I looked for the share of Ge replaced by C that brings the longitudinal speed of sound of Ge (diamond) to 10.140 km/s, within 1.000 km/s, using PBEsol in VASP and trying one setting after another. The settings open to us are 0, 37.5, 50, 87.5 and 100 %, and no other values can be run.

The first setting was 37.5 %, with a result of 6.779 km/s. The value was too low. A single run says nothing about the direction, so the second run went to 0 %, where the result was 4.986 km/s. This was in the wrong direction, so I switched to 50 %, on the other side, and got 8.115 km/s. A straight line through the last two runs reaches the target at about 82 %, and the nearest setting available is 87.5 %, which gave 12.894 km/s. The search ended without a match. The target of 10.140 km/s lies between the results for the neighbouring settings 50 % and 87.5 %, but neither comes within the tolerance. 50 % is the closer one, giving 8.115 km/s. Interpolating linearly between the two, the target would be reached at about 66 %.